Tuning the lattice parameter a of RbIO4 (F-43m) through the pressure

At which pressure does RbIO4 (F-43m) attain a lattice parameter a of 8.07 Å within 0.03 Å? I address this question with MACE-MPA-0 in MACE. I could only run calculations at 0, 1.5, 3 and 6 GPa, so the answer is restricted to these settings.

I begin at 0 GPa, where I find 8.42 Å. At this point my result was too high. It is known that pressure usually shortens the lattice parameters, so the next setting I chose was 3 GPa, and it yielded 8.05 Å. The result agrees with 8.07 Å within the tolerance, which concluded the search. In total I made two runs.